Among 8 crystals of 5 elements, a crystal is sought whose effective hole mass lies within 0.10 mₑ of 2.27 mₑ. The effective hole mass is obtained candidate by candidate from revTPSS calculations in VASP. The structures used here were relaxed beforehand with r2SCAN. For each candidate, the band gap has been determined in earlier calculations. These values are as follows.

| candidate | band gap (eV) |
|---|---|
| NbAlSiGeO8 (I-4m2) | 3.4 |
| LiTiSnBiO6 (R3) | 2.3 |
| BaCaScNbO6 (R3) | 3.3 |
| Mg4Hg2Te4SeS (C2) | 1.1 |
| Zn4Hg2Te4SeS (C2) | 0.4 |
| Mg3ZnSi2Ge2O12 (P1) | 3.3 |
| YNbSiGeO8 (I-4m2) | 2.9 |
| Zn4SiGeSn2N8 (P1) | 1.2 |

Within crystals of 5 elements, earlier results suggest that the effective hole mass is mostly larger where the band gap is larger. The candidates are chosen with this in mind.

1. The first candidate is BaCaScNbO6, whose effective hole mass comes out as 3.21 mₑ.
2. Because the result is too high, a candidate with a smaller band gap followed, namely LiTiSnBiO6 with 2.3 eV. The calculated value is 2.21 mₑ.

As this agrees with the target of 2.27 mₑ, the crystal in question is the one sought, found after two runs.